**Matching a target electron affinity within films with (010) faces**

Among 16 films with (010) faces, we look for one with an electron affinity of 4.38 eV within 0.07 eV, calculating candidates one at a time with PBE in GPAW 26.7.0.

The table lists the band gap of each candidate from previous calculations.

```
candidate,crystal structure,film,band gap (eV)
NaNO2(010),Imm2,13.7 Å,1.9
GeSe2(010),Fdd2,16.1 Å,1.0
MgGeN2(010),Pna2_1,10.0 Å,2.1
CuAgGeSe3(010),Cm,4.1 Å,0.9
KCdCl3(010),Pnma,6.1 Å,3.6
Si4GeC3(010),Cm,6.4 Å,0.6
Zn2SeS(010),Pmc2_1,13.7 Å,1.7
Mg4CdO5(010),Immm,6.6 Å,2.1
BaCl2(010),Pnma,9.4 Å,5.1
Zn3Te2S(010),Cm,12.6 Å,1.5
Na2Bi2TeS3(010),Cm,8.3 Å,1.6
Mg3ZnO4(010),C2/m,6.0 Å,1.5
HfTiS4(010),Pc,18.6 Å,0.7
Cs2Rb2Se3S3(010),Cm,15.9 Å,1.0
SiGe3Sn2(010),Cm,"4.3 Å, H-capped",1.7
Zn2CdSe3(010),Imm2,12.5 Å,1.4
```

Since earlier results for films with (010) faces show that a larger band gap mostly goes with a smaller electron affinity, the choice follows this trend.

We start with GeSe2(010), whose electron affinity comes out as 4.68 eV.

Since the result is too high, we turn to a larger band gap and take Zn3Te2S(010) (1.5 eV). It gives 3.75 eV.

This is too low, so a crystal with a smaller band gap follows: Zn2CdSe3(010) (1.4 eV), which gives 4.36 eV.

This result is within tolerance of the target, so this is the crystal sought.